### Determination of the strain along [001] under uniaxial stress at which ZrHfO4 (P-4m2) attains a given volume per atom

At what strain along [001] under uniaxial stress does the volume per atom of ZrHfO4 (P-4m2) come to 10.840 Å³? A result within 0.006 Å³ is accepted, and each run is made with AM05 in VASP 6.6.1. The settings at which a calculation may be performed are restricted to -1.5, -1, -0.5 and 0 %.

The search is begun at 0 %, where 10.970 Å³ is found. It is known that stretching a crystal usually gives it more volume. With the current value too high, the setting is therefore moved to −0.5 %, and 10.931 Å³ is obtained. If the last two points are joined by a straight line, the target is met at roughly −1.67 %. At −1.5 %, the nearest setting that can be used, the result is 10.844 Å³. The result agrees with the target within the tolerance, so the search is stopped after three runs.